Picking one of the films with (11-20) faces by its electron affinity

Among 15 films with (11-20) faces, I looked for one with an electron affinity of 3.11 eV to within 0.05 eV. The calculations were done with HSE06@PBE in GPAW, one candidate at a time. The structures used here come from an earlier relaxation with PBEsol, not with the method used for these values. Earlier calculations give the band gap for every candidate, as follows:

\begin{tabular}{lrrr}
\hline
candidate & crystal structure & film & band gap (eV) \\
\hline
AlBP2(11-20) & P3m1 & 3.5 Å & 1.9 \\
Li2HCl(11-20) & R-3m & 15.0 Å & 4.7 \\
LiGaO2(11-20) & R-3m & 4.4 Å & 3.6 \\
ZnSiN2(11-20) & P3m1 & 9.1 Å & 2.5 \\
Sn3Te2Se(11-20) & P-3m1 & 8.7 Å & 0.8 \\
Ge2TeS(11-20) & R3m & 8.0 Å & 1.2 \\
GaBiO3(11-20) & R3c & 11.0 Å & 3.6 \\
Al2SbP(11-20) & P3m1 & 4.1 Å & 2.3 \\
Al2CS(11-20) & P3m1 & 3.4 Å & 2.7 \\
LiNbO3(11-20) & R-3 & 10.4 Å & 5.7 \\
Sn2TeSe(11-20) & R-3m & 8.7 Å & 0.9 \\
Al2SbAs(11-20) & P3m1 & 10.4 Å & 1.6 \\
Pb3TeSeS(11-20) & P3m1 & 6.5 Å & 0.9 \\
MgSe(11-20) & wurtzite & 6.3 Å & 3.8 \\
MgTe(11-20) & wurtzite & 20.5 Å & 3.4 \\
\hline
\end{tabular}

What helps here is that, for films with (11-20) faces, earlier results show a larger band gap mostly going with a smaller electron affinity. I picked candidates on that basis.

The first candidate was Ge2TeS(11-20), with an electron affinity of 3.79 eV. The result lies above the target. The next candidate was Al2CS(11-20), with a larger band gap of 2.7 eV, and it gave 3.11 eV. That matches the target of 3.11 eV within the tolerance, so this is the crystal I was looking for. It took two runs to find it.